Question: which of 13 crystals that contain niobium has a mean nearest-neighbour distance of 2.480 Å, within 0.020 Å? The mean nearest-neighbour distance is calculated for one candidate at a time with LDA in GPAW 26.7.0. For guidance, the table gives the already known mean atomic mass of every candidate.

| candidate | mean atomic mass (u) |
|---|---|
| KBaZrNbO6 (F-43m) | 45.7 |
| NbAs2 (C2/m) | 80.9 |
| NbGe (rock salt) | 82.8 |
| Nb6InCd (Pm-3) | 98.1 |
| NbAg2Rh (P4/mmm) | 102.9 |
| NbAl (P4/mmm) | 59.9 |
| TaNbMoP3 (P-6) | 77.1 |
| Ti2NbSiC2 (P-6m2) | 40.1 |
| NbVFe2Sb2 (P-4m2) | 83.2 |
| NbAg3TeS3 (R3m) | 80.0 |
| NbWMo2S8 (P-6m2) | 60.4 |
| Li2NbSbO6 (R-3) | 32.5 |
| NbRuN2 (P2/m) | 55.5 |

Earlier results for crystals that contain niobium show that those with a higher mean atomic mass mostly have a larger mean nearest-neighbour distance. This guides the choice of candidates.

Run 1: Li2NbSbO6, with 1.957 Å.

With the result too low, the search moves to NbAg3TeS3, whose mean atomic mass is 80.0 u, a higher value. It yields 2.409 Å.

Linear estimate from the last two results: a mean atomic mass of about 87.5 u. The closest candidate left is NbVFe2Sb2, at 83.2 u, which yields 2.487 Å.

That matches the target of 2.480 Å, and the search ends after three runs.